Progress report: pressure and the volume per atom of P3N5 (Imm2)

My target is a volume per atom of 9.144 Å³ for P3N5 (Imm2), with a tolerance of 0.020 Å³. I vary the pressure and calculate each setting with rev-vdW-DF2 in CP2K 2026.2. Runs are possible only at 0, 2, 4 and 6 GPa, so the answer has to come from these settings.

I started at 0 GPa, which gives 9.434 Å³. The value so far was too high. Since pressure lowers the volume per atom, I moved to 4 GPa, on the side this points to, and obtained 9.141 Å³. With that, the target of 9.144 Å³ is met within the tolerance, after two runs in total. An interpolation between the runs places the setting for exactly 9.144 Å³ near 3.96 GPa.